Question: which of the 8 crystals of space group C2/m that contain nitrogen has a band gap of 0.903 eV, within 0.050 eV? The band gap is calculated with PBEsol in FLEUR, one candidate at a time. The crystal structures were relaxed beforehand with PBE. The table gives the known mean atomic mass of each candidate.

| candidate | mean atomic mass (u) |
|---|---|
| Sc3InN4 | 38.21 |
| ZrHf2CN2 | 81.37 |
| Sc3AlGa2N6 | 32.11 |
| ZrHf5N6 | 88.98 |
| Zr2Hf3N5 | 78.80 |
| Y5InN6 | 53.62 |
| ScInN2 | 46.95 |
| YSc4N5 | 33.88 |

In earlier results for crystals of space group C2/m that contain nitrogen, the band gap is mostly smaller where the mean atomic mass is higher. This is used to select among the candidates.

First candidate: ZrHf5N6, with a band gap of 0.000 eV.

Too low. Next candidate, lower in mean atomic mass: Y5InN6 (53.62 u), with 0.661 eV.

The last two results, joined by a straight line, place the target near a mean atomic mass of 40.67 u. Sc3InN4, with 38.21 u, comes nearest and gives 0.936 eV.

This crystal is the one sought, and the search ends.